# Search over share of F replaced by Cl for a given mean nearest-neighbour distance of NaF (rock salt)

The runs below seek the share of F replaced by Cl at which NaF (rock salt) has a mean nearest-neighbour distance of 2.7457 Å, within 0.0200 Å. All of them were carried out with PBE in GPAW 26.7.0. The settings available for runs are 0, 25, 50, 75 and 100 %, and each run uses exactly one of them.

The search begins at 25 %, where the result is 2.5239 Å. Because the value falls short of the target and the right direction cannot be told from a single run, a second run is placed at 50 %, with the result 2.6404 Å. A linear estimate from the last two runs places the target near 73 %, so the next run is made at the nearest available setting, 75 %. It yields 2.7588 Å. As this lies within the tolerance of the target, the search ended at this point.